### Search over biaxial strain in the (10-10) plane for a target mean nearest-neighbour distance of MgZn7O8 (R3m)

For MgZn7O8 (R3m), the question was at which biaxial strain in the (10-10) plane its mean nearest-neighbour distance would equal 1.9651 Å, within 0.0004 Å. It was answered with PET-OMAD-S calculations run in UPET 0.3.1. No runs were possible at settings other than -1.5, -1, -0.5 and 0 %.

The starting point was -1.5 %, where the value came out as 1.9624 Å. The value so far was too low. Since stretching a crystal usually moves its atoms apart, the next run used -0.5 %, which gave 1.9676 Å. The straight line through the two latest points met the target at about -0.98 %. At -1 %, the nearest available setting, the result was 1.9649 Å. That value was close enough to 1.9651 Å, and the search stopped there, having taken three runs.